# Choice of biaxial strain in the (0001) plane for a target Fermi velocity in HfTe2 (CdI2 type)

Task: find the biaxial strain in the (0001) plane that brings the Fermi velocity of HfTe2 (CdI2 type) to 4.242 ×10⁵ m/s (tolerance 0.070 ×10⁵ m/s). Method: PBE+D3(BJ), program: VASP 6.6.1. The calculations are restricted to the settings 0, +1.2, +2.4 and +3.6 %.

The search begins at 0 %, where the value is 5.130 ×10⁵ m/s. The first run, made at the end of the available range, gave too high a value. This leaves the settings on one side only. Of these, +2.4 % is next, and it yields 4.362 ×10⁵ m/s. Since the last step fell short, +3.6 % is tried next. The result is 4.034 ×10⁵ m/s. Result: no setting is within the tolerance. The target 4.242 ×10⁵ m/s is bracketed by the neighbours +2.4 % and +3.6 %, but both miss it. Closest: +2.4 %, with 4.362 ×10⁵ m/s. Linear estimate for the target: about +2.8 %.

All runs are summarised below, in the order of execution.

```
strain (%)  mean Fermi velocity (×10⁵ m/s)
0                                    5.130
2.4                                  4.362
3.6                                  4.034
```